Our question is at what biaxial strain in the (100) plane the density of Sr2TaInO6 (C2/m) reaches 6.860 g/cm³, allowing a tolerance of 0.010 g/cm³. To answer it, we run calculations with PBEsol in VASP. Only 0, +1, +2 and +3 % are available as settings for the runs, and any answer must be chosen from among them.

At 0 %, the starting point of the search, the result is 7.037 g/cm³. With a value that is too high, we can use what physics tells us to pick the next setting. In this case stretching a crystal usually lowers its density, which points toward +2 %, and that setting gives 6.858 g/cm³. The result lies within the tolerance, which means the search is finished. Reaching 6.860 g/cm³ took two runs. Interpolating between the calculated points, we estimate that the value would be exactly 6.860 g/cm³ at roughly +1.98 %.